To pin down the pressure at which LuVO4 (I4_1/amd) had a lattice parameter c of 6.12 Å, within 0.01 Å, a series of PBEsol runs was made in VASP 6.6.1. Only a fixed set of settings was available for the simulations: 0, 3, 6 and 9 GPa.

A first calculation at 0 GPa yielded 6.19 Å. With the current value too high, the search drew on a basic fact: pressure usually shortens the lattice parameters. Following it, the next run was made at 3 GPa and gave 6.16 Å. Fitting a straight line to the last two runs gave an estimate of about 7.0 GPa. The closest available setting was 6 GPa, and it yielded 6.13 Å. That settled it. The result lay within the tolerance, and three runs had been enough.

The table that follows records all the runs in the order they took place.

```
pressure (GPa),c (Å)
0,6.19
3,6.16
6,6.13
```